# Identifying a crystal of suitable elastic constant C11 among crystals of the Cu3Au type that contain tin

The task is to identify which of 10 crystals of the Cu3Au type that contain tin reaches an elastic constant C11 of 66.94 GPa within 5.00 GPa. Calculations with PET-MAD-S 1.6 in UPET treat one candidate at a time. The formation energy of the candidates, as obtained in earlier calculations, is summarised in the following table.

| candidate | formation energy (eV/atom) |
|---|---|
| AgSn3 | 0.2236 |
| LaSn3 | -0.5925 |
| Ti3Sn | -0.3206 |
| AuSn3 | 0.1850 |
| Pt3Sn | -0.3885 |
| ThSn3 | -0.4514 |
| Mg3Sn | -0.1516 |
| Pd3Sn | -0.4990 |
| NaSn3 | -0.0668 |
| YSn3 | -0.4031 |

Within crystals of the Cu3Au type that contain tin, earlier results link a higher formation energy to a smaller value of elastic constant C11 in most cases. The candidates are chosen accordingly.

The calculation for Pt3Sn, taken first, yields 217.88 GPa. Because the result is too high, AgSn3 is calculated next. Its formation energy of 0.2236 eV/atom is higher, and it yields 58.29 GPa. A straight line through the last two results places the target at a formation energy of about 0.1904 eV/atom. Of the remaining candidates, AuSn3 comes closest with 0.1850 eV/atom, and it gives 63.96 GPa. This crystal fulfils the condition, which concludes the search.